Calculations with PBEsol in VASP were used to find the biaxial strain in the (010) plane at which Tl2BiSbSe4 (C2/m) has a mean nearest-neighbour distance of 2.982 Å, within 0.003 Å. Calculations are available only at -2, -1, 0, +1 and +2 %.

The first run, at 0 %, gave 2.966 Å. So far the result is too low. It is known that stretching a crystal usually moves its atoms apart. The search therefore moves to +2 %. There the value is 2.983 Å. This meets the tolerance. In total, the search required two runs.